Out of 15 crystals of four elements, one with a formation energy of -2.97 eV/atom is sought, within 0.10 eV/atom. Each candidate is calculated in turn with RPBE in VASP.

The mean atomic mass of every candidate is known beforehand:

| candidate | mean atomic mass (u) |
|---|---|
| ZrHfWN3 (P3m1) | 82.60 |
| Al2GaInSb4 (P-4m2) | 90.69 |
| Ni2Pt2RuSi4 (P3m1) | 80.11 |
| BaSrHf2O6 (Pmm2) | 67.79 |
| VInSi2O8 (I-4m2) | 29.16 |
| Hf2TiNbN4 (I-4m2) | 69.22 |
| VWCS (R3m) | 69.71 |
| LaScAl2O6 (R32) | 33.38 |
| Nb4Al2CN (P-3m1) | 56.45 |
| VWCN (R3m) | 65.20 |
| Nb2W2CN (P4mm) | 96.58 |
| SrTi2PbO6 (Fm-3m) | 48.65 |
| Ba2TaAlO6 (Fm-3m) | 57.86 |
| Nb4Ru2CN (P-3m1) | 74.97 |
| Cs2TaBiS6 (Fm-3m) | 84.81 |

The search relies on a trend seen in earlier results for crystals of four elements. Those with a higher mean atomic mass mostly have a higher formation energy.

The first calculation, for Nb4Al2CN, gives -0.57 eV/atom.

The value lies above the target, so the next candidate needs a lower mean atomic mass. LaScAl2O6, with 33.38 u, gives -3.00 eV/atom.

The result meets the target value -2.97 eV/atom. This crystal is the one sought, found after two runs.